For KCl (rock salt), the thickness of a film with (001) faces giving a mean nearest-neighbour distance of 3.1011 Å within 0.0006 Å is sought by calculation (PBEsol, GPAW). Only the following settings are open for runs: 6.2, 9.4, 12.5 and 15.6 Å.

Initial setting 9.4 Å. Result: 3.0989 Å.

Too low. One run does not show which way to go, so a second run at 6.2 Å: 3.0834 Å.

The value moved away from the target, so the next run is at 12.5 Å, on the opposite side. It gives 3.0996 Å.

Right direction, too short a step. Run at 15.6 Å: 3.1012 Å.

Search complete after four runs: 15.6 Å, with 3.1012 Å.

Runs, in chronological order:

```
thickness (Å)  mean nearest-neighbour distance (Å)
9.4                                         3.0989
6.2                                         3.0834
12.5                                        3.0996
15.6                                        3.1012
```